Which of the crystals of space group P-42m that contain oxygen reaches the wanted band gap?

Our aim is a crystal with a band gap of 2.38 eV, within 0.10 eV, among 8 crystals of space group P-42m that contain oxygen. We calculate candidates one after the other with PBEsol in VASP.

The table shows the formation energy of every candidate, taken from earlier calculations.

```
candidate,formation energy (eV/atom)
Au8SO3,0.08
Cu8SO3,-0.32
Li2AuAsO4,-1.31
Ag8SO3,-0.06
ZrTi3O8,-3.17
NaAgO,-0.62
ZrHf2TiO8,-3.50
Zr2HfTiO8,-3.47
```

For crystals of space group P-42m that contain oxygen, earlier results show that the band gap mostly falls as the formation energy rises, with a higher formation energy giving a smaller band gap. This steers the search.

We start with Ag8SO3, which gives 0.25 eV. To bring the value up, we take ZrTi3O8, a crystal with a lower formation energy of −3.17 eV/atom. The result is 2.43 eV. This is the crystal in question, and the search ends after two runs.